Selecting one of the crystals of space group P4/nmm by its maximum zone-centre phonon frequency without LO shift

The problem is to find which of 14 crystals of space group P4/nmm has a maximum zone-centre phonon frequency without LO shift of 244.48 cm⁻¹, within 20.00 cm⁻¹. The maximum zone-centre phonon frequency without LO shift is calculated with MACE-MPA-0 in MACE, for one candidate at a time.

For each candidate, the bulk modulus has already been calculated. The table gives these values.

```
candidate  bulk modulus (GPa)
YScSb                    70.7
YScN2                   177.8
HfTaN                   195.0
NaCdSi                   32.5
Li2CeP2                  51.1
CaGa2CdPd                51.7
BaMgAsCl                 35.5
BaIrGe                   26.6
GdAuSb2                  70.7
WO3                     173.6
NbVC                    276.1
NbCr2WN2                272.9
KLaZrO4                  88.5
HfTiC2                  245.0
```

Among crystals of space group P4/nmm, a higher bulk modulus has mostly gone together with a higher maximum zone-centre phonon frequency without LO shift in earlier results. We use this tendency to choose among the candidates.

The first candidate is KLaZrO4. Its maximum zone-centre phonon frequency without LO shift comes out as 777.86 cm⁻¹.

The value lies above the target, which points to a crystal with a lower bulk modulus. For BaIrGe, with 26.6 GPa, the result is 186.84 cm⁻¹.

From a linear estimate based on the last two results, the target should lie at a bulk modulus of about 32.6 GPa. The nearest candidate left is NaCdSi (32.5 GPa), which gives 203.60 cm⁻¹.

The result falls short of the target. We therefore turn to Li2CeP2, whose bulk modulus is higher at 51.1 GPa, and obtain 530.16 cm⁻¹.

Assuming a straight-line relation between the last two results, we arrive at a bulk modulus of about 34.8 GPa. Taking BaMgAsCl, at 35.5 GPa the nearest remaining, we find 302.69 cm⁻¹.

The closest result of the search was 203.60 cm⁻¹, obtained for NaCdSi. It does not complete the exercise, however. The rule applied throughout, combined with the results so far, confines the wanted bulk modulus to the interval from 32.5 GPa to 35.5 GPa, and no untried candidate has a value there. After five runs, the search is ended without a crystal being found.